We search for the pressure at which the lattice parameter c of Zr2Pb4Sb2O13 (Imm2) reaches 10.54 Å within 0.01 Å, computing each run with PET-MAD-S 1.6 in UPET. We restrict the calculations to the settings 0, 3, 6 and 9 GPa, since the setup admits no others.

We start at 0 GPa and obtain 10.69 Å. So far the value is too high. We know that pressure usually shortens the lattice parameters. The next run therefore uses 6 GPa and returns 10.56 Å. The direction is right and the step too small. We run next at 9 GPa, which yields 10.50 Å. No setting meets the tolerance. The results for 6 GPa and 9 GPa, which are neighbours, bracket the target of 10.54 Å. We report 6 GPa, with 10.56 Å, as the closest, and linear interpolation places the target near 7.0 GPa.